For Ca2NCl (R-3m), runs with LDA in CP2K search for the shear strain between [1-100] and [11-20] that brings the minimum direct gap to 2.20 eV, within 0.01 eV. Sampling is restricted to 0, +1.5, +3 and +4.5 %, with nothing in between.

Starting at +4.5 % yields 2.17 eV. Starting from an extreme setting gave a value that was too low. That leaves settings on one side only, and +1.5 % comes next, with a result of 2.23 eV. By a linear estimate, the target lies at about +3.0 %. Running at the nearest setting, +3 %, yields 2.20 eV. The target of 2.20 eV is met within the tolerance, and the search is complete after three runs.

For reference, every run from the steps above is collected here, in order.

```
strain (%)  minimum direct gap (eV)
4.5                            2.17
1.5                            2.23
3                              2.20
```